At which biaxial strain in the (001) plane does the band gap of Zr11VO24 (Pmm2) reach 2.746 eV, within 0.009 eV? Calculations with HSEsol in the unnamed plane-wave code answer this. Before these calculations, each structure was relaxed with PBE. Settings other than 0, +1, +2 and +3 % are not available.

At 0 %, the first result is 2.924 eV.

With the first run at an extreme setting giving too high a value, the search can continue on one side only. It continues with +2 %, which gives 2.820 eV.

By a straight line through the last two results, the target lies at about +3.4 %. Run at the nearest setting, +3 %: 2.745 eV.

The result is within the tolerance, so the search stops here, after three runs.